We search 16 crystals of space group P3m1 that contain arsenic for one with a minimum optical phonon frequency of 62.5 cm⁻¹ to within 1.0 cm⁻¹. Candidates are calculated one after another using PBE in GPAW. Values of the bulk modulus are already available for all candidates from earlier calculations and are summarized in the following table.

| candidate | bulk modulus (GPa) |
|---|---|
| Al2SbAs | 56.43 |
| Na3Li3As2 | 26.88 |
| K2Sn2SbAs | 22.14 |
| In3AsP2 | 54.57 |
| AlInSbAs | 49.06 |
| AlGa2Sb2As | 50.82 |
| ScAlAs2 | 58.45 |
| AlGaBAs3 | 75.75 |
| Al2BSb2As | 63.58 |
| AlBSbAs | 76.93 |
| GaAlAs2 | 65.07 |
| Al3As2P | 72.83 |
| Ga2SbAs | 52.13 |
| ZnSnAs2 | 49.98 |
| GaInAs2 | 54.25 |
| GaIn2Sb2As | 43.46 |

Earlier results for crystals of space group P3m1 that contain arsenic show a tendency for the minimum optical phonon frequency to be higher when the bulk modulus is higher. This is used to guide the selection. We start with AlBSbAs, which gives 71.5 cm⁻¹. The value exceeds the target, so we turn to a lower bulk modulus and calculate GaAlAs2 (65.07 GPa), which yields 62.8 cm⁻¹. This value agrees with the target of 62.5 cm⁻¹ within the tolerance, so this crystal is the one looked for.